For CdSe (zinc blende), the question is what share of Se replaced by S gives a maximum zone-centre vibration frequency of 284.61 cm⁻¹, within 2.00 cm⁻¹. Runs at different settings were calculated in the unnamed code with PBEsol. No settings other than 0, 33.3, 66.7, 83.3 and 100 % can be used in the calculations.

The value at 100 %, the first setting tried, is 295.59 cm⁻¹.

Since the first result was too high and it came from the setting at the very end of the range, the search had to move in the only direction left. This led to 83.3 %, which gave 291.28 cm⁻¹.

From the last two runs, a straight line would reach the target near 57 %. Since the nearest available setting is 66.7 %, the next run uses it and gives 285.04 cm⁻¹.

This result is close enough to the target of 284.61 cm⁻¹, and the search stops after three runs.